Crystals of space group Fm-3m: a search by minimum direct gap

Among 13 crystals of space group Fm-3m, which one has a minimum direct gap of 3.1 eV, within 0.1 eV? I find out with LDA calculations in ABINIT, one crystal at a time. From earlier calculations I already know the volume per atom of every candidate:

| candidate | volume per atom (Å³) |
|---|---|
| SrZr2PbO6 | 13.80 |
| Ba2ScNbO6 | 13.39 |
| Li3As | 13.32 |
| Ba2ZrTiO6 | 13.18 |
| Sr2VAlO6 | 10.47 |
| Sr2TaAlO6 | 11.31 |
| SrHf2PbO6 | 13.34 |
| Sr2ZrTiO6 | 12.52 |
| Mg2FeH6 | 6.88 |
| CaPbF6 | 19.13 |
| SrTi2PbO6 | 11.58 |
| CaSiF6 | 14.48 |
| Sr2NbAlO6 | 11.34 |

I choose the candidates using a trend from earlier results: among crystals of space group Fm-3m, the minimum direct gap is mostly larger where the volume per atom is larger.

I begin the search with SrTi2PbO6 and obtain 2.0 eV.

This is too low, so I take a crystal with a larger volume per atom next: Ba2ScNbO6, whose volume per atom is 13.39 Å³. It gives 2.7 eV.

I draw a straight line through the last two points and read off a volume per atom of about 14.42 Å³. Among those left, CaSiF6 (14.48 Å³) is nearest, and I get 7.5 eV.

The result is above the target. I therefore choose SrZr2PbO6, with a smaller volume per atom of 13.80 Å³, and get 3.1 eV.

This is the crystal I was after, which ends the search.